We look for the pressure that brings the density of Co5Ni3SiGe3 (P3m1) to 9.44 g/cm³, within 0.02 g/cm³, using PBEsol calculations in VASP. We can compute the crystal only at 0, 4, 8 and 12 GPa.

We start at 8 GPa and obtain 9.29 g/cm³.

The current value is too low. It is known that pressure raises the density, so the search shifts to 12 GPa and finds 9.43 g/cm³. This result lies close enough to the target of 9.44 g/cm³, and the search ends after two runs.